A search through crystals of space group Amm2 for a specific effective electron mass

We have 10 crystals of space group Amm2 and want the one whose effective electron mass is 0.47 mₑ, give or take 0.03 mₑ. Each candidate is calculated separately with PBEsol in VASP 6.6.1. The band gap of every candidate is available from previous calculations, listed below.

```
candidate,band gap (eV)
Zn3CdTe4,0.9
Zn3CdTe2SeS,0.7
Ta3NbO10,2.7
YSc2Al3N6,0.8
Na3TaNb2O9,2.0
BaPb3HF7,3.4
CuAgC4N6,2.2
ZrHf2SnPb4O12,2.2
Li8TiSnO8,3.4
Sr3ZrHfSnO9,3.9
```

Earlier results for crystals of space group Amm2 show that those with a larger band gap mostly have a larger effective electron mass. That is a useful guide when choosing the next candidate. First up is Ta3NbO10, with an effective electron mass of 0.85 mₑ. We are above the target, so I chose Zn3CdTe4, which has a smaller band gap (0.9 eV). The calculation gives 0.08 mₑ. Fitting a straight line to the last two results gives a band gap of about 1.8 eV. The remaining candidate closest to that is Na3TaNb2O9 (2.0 eV), and it comes out at 0.45 mₑ. So this crystal is the one, found after three runs.